Choosing the share of As replaced by P that gives GaAlAs2 (P-4m2) a target bulk modulus

The aim is to find the share of As replaced by P at which the bulk modulus of GaAlAs2 (P-4m2) reaches 66.23 GPa within 0.70 GPa. Each run uses PBE in the unnamed plane-wave code. Only the settings 0, 25, 50, 75 and 100 % are available for calculation.

A first calculation at 100 % gives 79.78 GPa. A value that is too high at the end of the range leaves only one direction open. This was the case for the first run. The next run used 50 %. The calculation gave 71.68 GPa.

Drawing a straight line through the last two runs gives about 16 %. At 25 %, the nearest available setting, the result is 67.83 GPa. The last step went the right way but not far enough. The next run, further on at 0 %, gives 64.14 GPa. The search ends without a setting that meets the tolerance. The two neighbouring settings 0 % and 25 % bracket the target of 66.23 GPa. Their results both lie outside the tolerance. The closest result is 67.83 GPa, obtained with 25 %. Interpolating linearly between them gives about 14 %.

The following table gives every run described above, in the order of execution.

| share replaced (%) | bulk modulus (GPa) |
|---|---|
| 100 | 79.78 |
| 50 | 71.68 |
| 25 | 67.83 |
| 0 | 64.14 |